# Finding the biaxial strain in the (001) plane at which MgHgS2 (P-4m2) reaches a target volume per atom

For MgHgS2 (P-4m2), which biaxial strain in the (001) plane brings the volume per atom to 24.38 Å³, within 0.01 Å³? We calculate it with PBE+D3, using SIESTA 5.4.2. Only -2, -1, 0, +1 and +2 % are possible settings for a run here.

Starting from 0 %, we obtain 24.29 Å³. We are too low at the moment. We know that stretching a crystal usually gives it more volume. That points to +1 %, which gives 24.34 Å³. Drawing a line through the last two points puts the target near +1.8 %. We take +2 %, the closest option, and get 24.38 Å³. The search ends at +2 % with 24.38 Å³, after three runs.

Here are all of those runs together, in the order we ran them.

```
strain (%)	volume per atom (Å³)
0	24.29
1	24.34
2	24.38
```